The question here is which share of Te replaced by S brings the mean nearest-neighbour distance of HgTe (zinc blende) to 2.62 Å within 0.01 Å, and we address it with r2SCAN in the unnamed plane-wave code. Runs were possible at 0, 25, 50, 75 and 100 % and at no other settings, which limits the question to these points.

The search opens with a run at 50 %, which gives 2.66 Å. The result lies above the target, and with only one run the direction is unknown, so a second run follows at 25 %, giving 2.70 Å. Following a linear estimate of about 75 % from the last two runs, we take the closest available setting, 75 %, which gives 2.62 Å. This lies within the tolerance, so the search ends here.